For MgZnO2 (P4/mmm), which biaxial strain in the (110) plane gives a c-axis lattice thermal conductivity at 300 K of 8.87 W/(m K), to within 0.30 W/(m K)? Calculations with PET-MAD-S 1.6, run in UPET, will tell us. The runs are restricted to 0, +0.8, +1.6 and +2.4 %, and no other settings can be used.

Starting at 0 %, we obtain 14.45 W/(m K). At the extreme setting the value is too high. With no setting further out to try, the search has to continue on the opposite side, and +1.6 % is the next candidate. Its result is 10.54 W/(m K). A straight line through the last two runs reaches the target at about +2.28 %. The nearest available setting is +2.4 %, which gives 8.81 W/(m K). As this falls within the tolerance, we stop the search, having made three runs in total.

The runs discussed so far are summarised below, in the order in which they were performed.

```
strain (%)  c-axis lattice thermal conductivity at 300 K (W/(m K))
0                                                            14.45
1.6                                                          10.54
2.4                                                           8.81
```